Control of the band gap of LaFeO3 (R-3c) by pressure

We determine, with PBEsol in VASP 6.6.1, the pressure at which LaFeO3 (R-3c) attains a band gap of 0.422 eV to within 0.008 eV. Calculations are available only at 0, 2, 4 and 6 GPa.

Starting at 0 GPa gives 0.441 eV. An end setting was tried first, and its result exceeded the target. Settings on one side are left, so 2 GPa is run next, yielding 0.399 eV. No available setting reaches the target of 0.422 eV within tolerance. The results for the neighbours 0 GPa and 2 GPa lie on either side, with 0 GPa closest at 0.441 eV. A straight line between them meets the target at about 0.9 GPa.